This search goes through 12 crystals that contain arsenic to find a density of 3.2 g/cm³, within 0.3 g/cm³. One candidate is calculated at a time, using SevenNet-l3i5 in SevenNet.

For each candidate, the mean atomic mass is already available:

```
candidate    structure  mean atomic mass (u)
RuAs              Pnma                  88.0
TaNbAsP             Cm                  94.9
Al7SbAs2P4          Cm                  41.7
Al2AsP            P3m1                  40.0
Ga2AsN          Pmn2_1                  57.1
TaMo3As4          Pmm2                  96.1
Al2GaAs3         I-4m2                  58.1
In3AsN2           P3m1                  74.6
Al3AsP2           P3m1                  36.3
Al2Ga2InAs5      I-4m2                  68.3
AlGa3As2P2       P-4m2                  56.0
GaInAsN            R3m                  68.4
```

Previous results for crystals that contain arsenic suggest a link: a higher mean atomic mass mostly comes with a higher density. The choice of candidates follows this.

For a start, AlGa3As2P2 is taken. Its density is 4.2 g/cm³. Since the value is too high, Al7SbAs2P4 is chosen next for its lower mean atomic mass, 41.7 u. It gives 3.1 g/cm³. The target of 3.2 g/cm³ is met by Al7SbAs2P4, at 3.1 g/cm³. That took two runs.